### A worked search: the maximum atomic spin moment of crystals that contain molybdenum

Which of 13 crystals that contain molybdenum had a maximum atomic spin moment of 1.58 μB, within 0.08 μB? To find out, we calculated the maximum atomic spin moment of one candidate at a time, using LDA in GPAW.

Before starting, we collected the density of states near the Fermi level of every candidate from earlier calculations, as shown in the following table.

```
candidate                  DOS within 0.2 eV of the Fermi level (states/eV per atom)
Sr2CrMoO6 (P4/mmm)                                                              0.40
MnMoO4 (Cmmm)                                                                   0.50
MnMoN2 (P6_3/mmc)                                                               0.49
MnMo (Cmmm)                                                                     1.14
CoMo (CsCl type)                                                                2.01
AlCo6Mo (P4/mmm)                                                                1.19
NiMoSi (half-Heusler)                                                           1.85
ReMoTe4 (P-6m2)                                                                 0.61
TaCo4Ni2Mo (Amm2)                                                               0.85
CsMoF3 (cubic perovskite)                                                       0.51
MoSnO4 (Cmmm)                                                                   0.46
RuMo (CsCl type)                                                                2.10
CoMoSi (half-Heusler)                                                           1.46
```

Among crystals that contain molybdenum, a higher density of states near the Fermi level had mostly gone together with a smaller maximum atomic spin moment in earlier results. This pattern helped us decide which candidate to try. As the first candidate we took MnMoN2. The result was 1.92 μB. We were above the target. Following the rule of thumb, we tried TaCo4Ni2Mo, whose density of states near the Fermi level of 0.85 states/eV per atom is higher. The result was 0.19 μB. A straight line through the last two results gave about 0.56 states/eV per atom for the density of states near the Fermi level we needed. The closest candidate still available was ReMoTe4, at 0.61 states/eV per atom, and it gave 0.00 μB. With ReMoTe4 the value went the wrong way, even though the rule of thumb said otherwise. The density of states near the Fermi level was clearly not the only factor. We kept searching. We were below the target. Following the rule of thumb, we tried MnMoO4, whose density of states near the Fermi level of 0.50 states/eV per atom is lower. The result was 2.16 μB. From a linear estimate through the last two points, the target lay near a density of states near the Fermi level of 0.53 states/eV per atom. The nearest candidate left was CsMoF3, with 0.51 states/eV per atom. Its result was 1.56 μB. The value lay within the tolerance, so this crystal was the one, and the search was complete after five runs.